## Finding the biaxial strain in the (0001) plane at which Zn2CdHgS4 (P3m1) reaches a target volume per atom

The aim of this search is to find the biaxial strain in the (0001) plane at which the volume per atom of Zn2CdHgS4 (P3m1) reaches 22.839 Å³, within 0.050 Å³. Each setting is checked by a calculation with Stillinger-Weber in LAMMPS. No runs can be made between the listed settings, which are -1.2, 0, +1.2 and +2.4 %.

The initial run is made at +1.2 % and returns 22.541 Å³. The latest result is too low. The next setting is taken from the side indicated by the fact that stretching a crystal usually gives it more volume, so the search proceeds to +2.4 %, where the value is 22.843 Å³.

With this, the target of 22.839 Å³ is met within the tolerance, and no further runs are needed. The runs, when interpolated, put the setting for exactly 22.839 Å³ at roughly +2.38 %.